For Zr2TaNb2N5 (R3m), I determine with PET-MAD-S 1.6 calculations in UPET the biaxial strain in the (0001) plane at which the density comes to 9.22 g/cm³ within 0.01 g/cm³. Only the settings -2.25, -1.5, -0.75 and 0 % could be computed, so the answer has to be chosen from among them.

I start at 0 % and obtain 9.04 g/cm³. At this point my result was too low. It is known that stretching a crystal usually lowers its density, so the next setting I chose was -1.5 %, and it yielded 9.16 g/cm³.

A linear estimate from the last two points gives about -2.25 %. I therefore run at -2.25 %, the nearest available setting, and get 9.22 g/cm³. This matches the target of 9.22 g/cm³ within the tolerance, so I stopped the search after three runs.